Calculations with PBE, run in Quantum ESPRESSO 7.5, were used to find the biaxial strain in the (001) plane that brings the volume per atom of In2AsN (Pmn2_1) to 22.3 Å³, allowing a deviation of 0.1 Å³. For this question the available runs cover 0, +1.2, +2.4 and +3.6 % only.

A first calculation at 0 % returns 21.7 Å³.

So far the result is too low. It is known that stretching a crystal usually gives it more volume, so +2.4 % is the natural next step, and it gives 22.3 Å³. This meets the target of 22.3 Å³ within the tolerance, and the search is complete.